**Search among iodine-doped crystals for a target substitution energy**

The substitution energy of 12 iodine-doped crystals is calculated one candidate at a time, with rVV10 in the unnamed code, until one reaches -0.598 eV within 0.090 eV.

The table gives the change in volume per atom of every candidate from earlier calculations.

```
candidate    crystal structure                     defect  change in volume (%)
Hf3Te4S2                  P3m1  I-doped, cell of 36 atoms                 -0.11
VMoTe3S                   P3m1  I-doped, cell of 24 atoms                 -0.03
TiVSn2Se8                   Cm  I-doped, cell of 24 atoms                  3.28
WMoS4                    P-6m2  I-doped, cell of 24 atoms                  3.41
TaWMo2S8                  Pmm2  I-doped, cell of 24 atoms                  1.92
Hf4TaTe4S6               P-3m1  I-doped, cell of 60 atoms                  0.07
Zr3TiTe7Se                P3m1  I-doped, cell of 36 atoms                  0.75
Sc2GeSb2Te7               P3m1  I-doped, cell of 36 atoms                  0.87
W4Se7S                      Pm  I-doped, cell of 24 atoms                  1.44
Ge2SeS                  Pmn2_1  I-doped, cell of 32 atoms                  2.13
SnSb2Te4                  R-3m  I-doped, cell of 28 atoms                  1.50
GaS                   P6_3/mmc  I-doped, cell of 32 atoms                  3.13
```

For iodine-doped crystals, earlier results link a larger change in volume per atom to a higher substitution energy in most cases. The choice follows this rule.

The first candidate is I-doped Ge2SeS, with a substitution energy of 0.874 eV.

Too high. Next is a crystal with a smaller change in volume per atom: I-doped Zr3TiTe7Se, at 0.75 %. It gives -0.595 eV.

That is close enough to the target, and this crystal is the one looked for.